**Search over thickness of a film with (11-20) faces for a target density of states near the Fermi level of ZrHfN2 (P-6m2)**

At which thickness of a film with (11-20) faces does the density of states near the Fermi level of ZrHfN2 (P-6m2) come to 0.508 states/eV per atom, within 0.007 states/eV per atom? Runs with PBEsol in VASP 6.6.1 were made to find out. Only the settings 4.7, 6.3, 7.9 and 9.4 Å were available for the runs.

A first run at 6.3 Å gave 0.582 states/eV per atom. The value was too high. With only one run, the direction was unknown, so a second run followed at 9.4 Å, giving 0.510 states/eV per atom. The result fell within the tolerance, and no further runs were needed.